### Finding the thickness of a hydrogen-capped film with (110) faces that gives SiGe (zinc blende) a chosen minimum direct gap

At what thickness of a hydrogen-capped film with (110) faces does the minimum direct gap of SiGe (zinc blende) come to 1.19 eV, give or take 0.05 eV? This search answers the question with PBE calculations run in CP2K. Before these calculations, all structures were relaxed with a different method, PBEsol. Runs are available at 3.9, 5.9, 7.9 and 9.8 Å and at no other settings.

Starting at 7.9 Å, we get a result of 1.37 eV. This is too high. With a single run we cannot tell which direction to move, so a second run is made at 5.9 Å. It gives 1.66 eV.

The result went in the wrong direction, so we turn around to 9.8 Å, which gives 1.21 eV. That is within the tolerance, and the search stops here, after three runs in total.